**Matching a required substitution energy within indium-doped crystals**

The search covers 15 indium-doped crystals, and ends when a candidate with a substitution energy of 0.676 eV, within 0.100 eV, is found. Each r2SCAN+D3(BJ) calculation is done in VASP.

For reference, the table below lists the change in volume per atom of every candidate from previous calculations.

| candidate | crystal structure | defect | change in volume (%) |
|---|---|---|---|
| SnO | P4/nmm | In-doped, cell of 32 atoms | -1.60 |
| TaW3S8 | Pmm2 | In-doped, cell of 24 atoms | 4.04 |
| Ti2SnS6 | P-31m | In-doped, cell of 27 atoms | 0.94 |
| Mg2Al2Se5 | P-3m1 | In-doped, cell of 36 atoms | 1.37 |
| Hf2TeSeS2 | Pm | In-doped, cell of 24 atoms | 1.12 |
| PtSe2 | CdI2 type | In-doped, cell of 27 atoms | 3.24 |
| MgSnO2 | Pm | In-doped, cell of 24 atoms | -0.29 |
| Sn4Se5S3 | Cm | In-doped, cell of 24 atoms | -0.25 |
| PtSnSe4 | P2/m | In-doped, cell of 24 atoms | -2.96 |
| TiSnSeS3 | P3m1 | In-doped, cell of 36 atoms | 1.52 |
| HfTiS4 | P3m1 | In-doped, cell of 24 atoms | 1.49 |
| HfTiSe2S2 | P2/m | In-doped, cell of 24 atoms | 1.58 |
| NbMoSe4 | P-6m2 | In-doped, cell of 24 atoms | 4.02 |
| ZrSnS4 | P3m1 | In-doped, cell of 24 atoms | -1.01 |
| CdPbTe2 | R3m | In-doped, cell of 28 atoms | -0.74 |

Candidates are picked using a trend seen in earlier results for indium-doped crystals, where a larger change in volume per atom mostly goes with a higher substitution energy.

In-doped SnO is tried first and gives 0.100 eV. The value is below the target. The next candidate has a larger change in volume per atom: In-doped ZrSnS4, at -1.01 %, which gives 0.727 eV. With this result the crystal sought has been found, and the search ends.